Determination of the biaxial strain in the (001) plane at which MgTi2O5 (Cmcm) attains a prescribed volume per atom

The question addressed here is which biaxial strain in the (001) plane yields a volume per atom of 11.42 Å³ for MgTi2O5 (Cmcm), within 0.01 Å³. It is answered by PET-MAD-S 1.6+D3(BJ) calculations in UPET. The settings accessible to the calculations are restricted to 0, +0.5, +1 and +1.5 %.

A first run at 0 % gives 11.27 Å³.

The last value was found to be too low. This points to the side of +1 %, because stretching a crystal usually gives it more volume, and a value of 11.41 Å³ was obtained with that setting. The result therefore agrees with the target of 11.42 Å³ within the tolerance, so no further runs were made. In total, two runs were required.